This search concerns BeSe (zinc blende): which pressure brings its maximum zone-centre phonon frequency without LO shift to 652.07 cm⁻¹, within 7.00 cm⁻¹? Each run is a calculation with LDA in VASP 6.6.1. Runs can be carried out at the following settings only: 0, 5, 10 and 20 GPa.

The initial run at 0 GPa gives a value of 520.15 cm⁻¹. Since the first run was made at an extreme setting and returned a value that was too low, the search can continue in one direction only. The next run used 10 GPa and gave 593.74 cm⁻¹. Drawing a straight line through the last two results places the target at about 17.9 GPa. The run is made at 20 GPa, the nearest setting, and gives 651.20 cm⁻¹. This value meets the tolerance, and no further runs are needed.